Calculations with PBE in GPAW 26.7.0 are made one candidate at a time to find which of 12 films that contain cadmium has an ionisation energy of 7.4 eV, within 0.1 eV.

The table lists the band gap of the candidates, as obtained in earlier calculations.

| candidate | crystal structure | film | band gap (eV) |
|---|---|---|---|
| Mg2CdHgTe4(010) | Cm | 7.0 Å | 1.7 |
| CdSiN2(11-20) | R3m | 4.8 Å | 0.5 |
| Mg3Cd3Te2SeS3(10-10) | P31m | 19.5 Å | 1.5 |
| CaCdF4(100) | Pmmn | 3.9 Å | 4.1 |
| CdHgSeS(11-20) | P3m1 | 8.6 Å | 1.2 |
| Cd3TeSe2(11-20) | P3m1 | 9.0 Å | 1.3 |
| CdSnTe3(11-20) | R3m | 6.5 Å | 0.3 |
| ZnCd2Te2S(010) | Cm | 8.8 Å | 1.6 |
| ZnCd2Se3(100) | I-4m2 | 4.3 Å | 1.9 |
| Cs2CdCl4(100) | I4/mmm | 5.4 Å | 3.5 |
| Cd2AsBr(11-20) | P3m1 | 9.0 Å | 0.8 |
| Zn2CdTe3(11-20) | P3m1 | 6.7 Å | 1.6 |

As a guide, earlier data on films that contain cadmium show that the ionisation energy is mostly higher for those whose band gap is larger. First, ZnCd2Se3(100) is calculated. Its ionisation energy is 5.7 eV. With the result too low, the search turns to a larger band gap. CaCdF4(100), with 4.1 eV, gives 7.4 eV. This matches the target within the tolerance, so this crystal is the one sought.